This search covers 12 crystals that contain germanium, and the aim is an effective electron mass of 0.74 mₑ within 0.03 mₑ. Candidates are calculated one by one with LDA in CP2K. The table below lists the band gap for each candidate, taken from earlier calculations.

```json
[
  {"candidate": "ZrGeO4 (I-4m2)", "band gap (eV)": 3.28},
  {"candidate": "ZrTiGe2O6 (I4mm)", "band gap (eV)": 1.41},
  {"candidate": "Ge2SnPb3P6 (P31m)", "band gap (eV)": 0.37},
  {"candidate": "Si13Ge (R3)", "band gap (eV)": 0.51},
  {"candidate": "Ti3GeO8 (R3m)", "band gap (eV)": 3.50},
  {"candidate": "Ge2CO6 (C2)", "band gap (eV)": 4.10},
  {"candidate": "MgGeN2 (R-3m)", "band gap (eV)": 2.49},
  {"candidate": "Ge2SnO6 (C222)", "band gap (eV)": 2.83},
  {"candidate": "Si7Ge5 (P3m1)", "band gap (eV)": 0.42},
  {"candidate": "Zr2Si2GeSnN8 (Pm)", "band gap (eV)": 1.96},
  {"candidate": "SiGe (wurtzite)", "band gap (eV)": 0.40},
  {"candidate": "Si3Ge2SnN8 (C2)", "band gap (eV)": 2.81}
]
```

The choice draws on earlier results for crystals that contain germanium: those with a larger band gap mostly show a larger effective electron mass.

1. Starting with Zr2Si2GeSnN8, the calculation gives 0.93 mₑ.
2. Too high. Next comes Si13Ge, whose band gap is smaller, at 0.51 eV, and its result is 0.26 mₑ.
3. Linear estimation from the last two results suggests a band gap of about 1.55 eV. With 1.41 eV, ZrTiGe2O6 is the nearest candidate left. It yields 0.42 mₑ.

After three runs, the screen ends without a match. Going by the results so far and the rule that guided the search, the wanted crystal should have a band gap between 1.41 eV and 1.96 eV, yet none of the untried candidates falls in that range. The closest result was that of Zr2Si2GeSnN8, with 0.93 mₑ.